The aim is an electron affinity of 5.282 eV for CsRbSiI5Br (Imm2), with a tolerance of 0.030 eV. The required thickness of a film with (010) faces is located by a series of PBEsol calculations in VASP. The settings considered here are restricted to 4, 7.9, 11.9 and 15.9 Å.

At 7.9 Å, a value of 4.959 eV is obtained.

The value is too low. To determine which way the setting should be changed, a further run is performed at 15.9 Å, which gives 5.277 eV.

The result is therefore sufficiently close to the target of 5.282 eV, and no further runs were needed.